The question was which of 12 crystals that contain lanthanum had a band gap of 1.284 eV, within 0.200 eV. It was answered by r2SCAN+D3(BJ)-ATM calculations in the unnamed plane-wave code, one candidate after another. Before the search, the volume per atom of each candidate was already known from earlier calculations:

```
candidate             volume per atom (Å³)
La3Te2S (I4/mmm)                      31.1
K2La2ZrSn3O12 (I4mm)                  13.5
La6MgAl (P4/mmm)                      31.7
LaCuO2 (P6_3/mmc)                     18.0
LaScAl2O6 (P4/mmm)                    10.1
LaTaSiGeO8 (I-4m2)                    12.1
Ba2LaTaO6 (R-3)                       16.1
LaAl2BiO6 (P4/mmm)                    10.7
LaAuSn (P6_3mc)                       26.0
LaZnTl (P6_3/mmc)                     25.8
La4S3N2 (Pnnm)                        23.4
LaAlO3 (R-3c)                         10.8
```

The choice of the next candidate was guided by earlier results for crystals that contain lanthanum: in these, a larger volume per atom was mostly found together with a smaller band gap.

1. La6MgAl was taken as the first candidate. Its band gap was 0.000 eV.
2. Since the value was too low, LaZnTl was calculated next, as its volume per atom of 25.8 Å³ was smaller. The result was 0.000 eV.
3. To raise the value, a smaller volume per atom was needed. LaCuO2, with a volume per atom of 18.0 Å³, came next and gave 2.754 eV.
4. The straight line through the two latest results met the target at a volume per atom of about 22.2 Å³, and La4S3N2, at 23.4 Å³, was the nearest candidate left. It gave 1.408 eV.

With this, the crystal matching 1.284 eV had been found, after four runs.